**On the thickness of a film with (10-10) faces required for a prescribed mean nearest-neighbour distance of HgSe (wurtzite)**

This study seeks the thickness of a film with (10-10) faces that brings the mean nearest-neighbour distance of HgSe (wurtzite) to 2.580 Å, within 0.002 Å, by means of PET-OMAD-S calculations with UPET 0.3.1. Calculations could be carried out only at 3.8, 7.5, 11.3 and 15.1 Å.

The first run, at 3.8 Å, gives 2.569 Å.
A result that is too low at the outermost setting leaves only one direction open. The subsequent run therefore used 7.5 Å, for which the value was 2.580 Å.
This value lies within the tolerance, and the search therefore ends after two runs.